Which of 11 films that contain carbon has an ionisation energy of 5.2 eV, within 0.2 eV? We calculate the ionisation energy for one candidate at a time, with PBE in VASP 6.6.1. Here is the band gap of each candidate, as known from earlier calculations.

```json
[
  {"candidate": "ZrHfC2(10-10)", "crystal structure": "R-3m", "film": "3.8 Å", "band gap (eV)": 0.391},
  {"candidate": "In2CS(11-20)", "crystal structure": "R3m", "film": "5.8 Å", "band gap (eV)": 0.393},
  {"candidate": "Si3Ge4C(11-20)", "crystal structure": "P3m1", "film": "9.5 Å", "band gap (eV)": 0.265},
  {"candidate": "TiSiC2(10-10)", "crystal structure": "P6_3mc", "film": "11.1 Å", "band gap (eV)": 0.252},
  {"candidate": "Ge2Sn3C(11-20)", "crystal structure": "P3m1", "film": "4.1 Å", "band gap (eV)": 0.420},
  {"candidate": "Si3GeC2(100)", "crystal structure": "Imm2", "film": "9.7 Å", "band gap (eV)": 0.548},
  {"candidate": "Na4ZrCO6(100)", "crystal structure": "C2", "film": "14.0 Å", "band gap (eV)": 2.885},
  {"candidate": "Ag4GeCS6(010)", "crystal structure": "Cm", "film": "17.7 Å", "band gap (eV)": 0.836},
  {"candidate": "MgC2(001)", "crystal structure": "I4/mmm", "film": "8.4 Å", "band gap (eV)": 2.696},
  {"candidate": "CO2(100)", "crystal structure": "P4_12_12", "film": "4.1 Å", "band gap (eV)": 4.765},
  {"candidate": "SiCO4(010)", "crystal structure": "–", "film": "8 Å, O at the surface", "band gap (eV)": 5.574}
]
```

For films that contain carbon, earlier results link the two properties: when the band gap is larger, the ionisation energy is mostly higher. We choose candidates with this in mind. Candidate one is CO2(100). The calculation gives 8.1 eV. This is too high. So we pick a crystal with a smaller band gap: Ag4GeCS6(010), with 0.836 eV. It gives 5.5 eV. Fit a straight line to the last two results. The target sits at a band gap of about 0.383 eV. ZrHfC2(10-10), with 0.391 eV, is the best match left and yields 3.6 eV. A straight line through the last two results puts the target at a band gap of about 0.766 eV. Si3GeC2(100) comes nearest among those left, with 0.548 eV. It gives 5.2 eV. This is within the tolerance of the target, and the search stops after four runs.